Adjusting strain along [001] under uniaxial stress to reach a specified density in Mn2Fe2N (Cmmm)

For Mn2Fe2N (Cmmm), the strain along [001] under uniaxial stress is varied until the density comes to 7.82 g/cm³, within 0.01 g/cm³. The calculations use PBEsol in Quantum ESPRESSO. No settings other than -2.25, -1.5, -0.75 and 0 % can be run.

At 0 %, the result is 7.76 g/cm³.

Because stretching a crystal usually lowers its density, a value that is too low calls for a move toward -0.75 %. That run gives 7.79 g/cm³.

A linear estimate from the last two runs puts the target near -1.50 %. The next run is at -1.5 %, the closest setting available, and gives 7.83 g/cm³.

This matches the target within tolerance. Three runs in total.